# Choice of strain along [1-100] under uniaxial stress to reach a specified transverse strain for Sn3N4 (P31c)

Using the unnamed code with PBEsol, a series of runs is made to locate the strain along [1-100] under uniaxial stress at which the transverse strain of Sn3N4 (P31c) matches 0.42 % to within 0.08 %. Only the settings -2.4, -1.2, +1.2 and +2.4 % are available for these runs.

A first calculation at +2.4 % returns -0.78 %. The value so far is too low. Since a crystal that is stretched in one direction usually shrinks across it, the next setting lies on the side this indicates, and +1.2 % gives -0.40 %. On a linear estimate from the two most recent runs, the target lies near -1.4 %. A run at -1.2 %, the nearest available setting, gives 0.40 %. This is within tolerance of the target, so the search ends here.